Among 11 crystals that contain nickel, we want the one whose maximum atomic spin moment lies within 0.10 μB of 0.54 μB. We calculate the maximum atomic spin moment for one candidate at a time with PBEsol, using VASP. The structures used here were first relaxed with PBE. The tabulated values were then calculated on those fixed structures.

The table below lists the density of states near the Fermi level of each candidate, taken from earlier calculations.

```
candidate  structure  DOS within 0.2 eV of the Fermi level (states/eV per atom)
Cr6FeNi         Pm-3                                                      1.408
ZnNi4           R-3m                                                      1.462
Fe3CoNiPd       Amm2                                                      0.890
Co2NiMo         Pmm2                                                      1.214
Ni3Sb           R-3m                                                      1.524
FeNiPdPt        Pmmm                                                      0.891
FeNiO3           R32                                                      0.691
Ni3Pd           Pmmn                                                      2.053
Fe3CoNi2        Pmmm                                                      0.899
Fe2Ni2N       P4/mmm                                                      0.913
MnNiPI          P3m1                                                      0.548
```

Earlier results for crystals that contain nickel show that those with a higher density of states near the Fermi level mostly have a smaller maximum atomic spin moment. We use this to guide the choice of the next candidate. First up is MnNiPI, with a calculated maximum atomic spin moment of 3.37 μB. To bring the value down toward the target, we try a higher density of states near the Fermi level. Ni3Sb, at 1.524 states/eV per atom, gives 0.54 μB. That result is within the tolerance, so this crystal is the one sought.